We want to find the biaxial strain in the (111) plane at which the strain normal to the plane of Pd (fcc) reaches -0.8 %, within 0.2 %. To answer this, we run calculations with MEAM in LAMMPS. Only the settings -1.5, -0.75, +0.75 and +1.5 % are open to us for calculations.

The search starts at +1.5 %, where the result is -1.5 %.

So far the result is too low. We know that a crystal that is stretched in a plane usually gets thinner across it. This points to -0.75 %, which yields 0.8 %.

We fit a straight line to the last two runs and find the target at roughly +0.82 %. Running at +0.75 %, the nearest available setting, gives -0.8 %.

This lies within the tolerance of the target, so the search ends after three runs.